Searching crystals that contain zinc for a wanted value of band gap

We searched among 12 crystals that contain zinc for one with a band gap of 2.0 eV, within 0.1 eV, calculating the band gap of one candidate at a time with optB86b-vdW+U in VASP 6.6.1. All crystal structures had been relaxed beforehand with r2SCAN.

The mean atomic mass of each candidate was already known and was listed in the table below.

```
candidate      structure  mean atomic mass (u)
Mg2ZnO3         P6_3/mmc                 27.00
Zn6SeS5             P31m                 52.63
ZnSe            wurtzite                 72.18
ZnS             wurtzite                 48.72
ZnCu2GeTe2Se2         P1                 84.78
ZnCd5S6             P3m1                 68.32
Mg2ZnO3            P-6m2                 27.00
Zn2PbTe2Se            Cm                112.02
ZnCd5Se6            P3m1                 91.77
Zn2SeS                Cm                 60.45
ZnS                  R3m                 48.72
Zn6Se5S             P31m                 68.27
```

Among crystals that contain zinc, earlier results showed that the band gap was mostly smaller where the mean atomic mass was higher. The search followed this trend.

We began with Mg2ZnO3 (P6_3/mmc) and obtained 2.6 eV.

The last value exceeded the target, so ZnS (wurtzite), with its higher mean atomic mass of 48.72 u, was calculated next, giving 2.6 eV.

Being too high, the result led to the choice of Zn6Se5S, a crystal with a higher mean atomic mass of 68.27 u, which yielded 1.8 eV.

A straight line through the last two results put the target at a mean atomic mass of about 63.38 u. Of the remaining candidates, Zn2SeS came nearest, at 60.45 u, and gave 2.1 eV.

With the value inside the tolerance around the target of 2.0 eV, this crystal was the answer, found after four runs.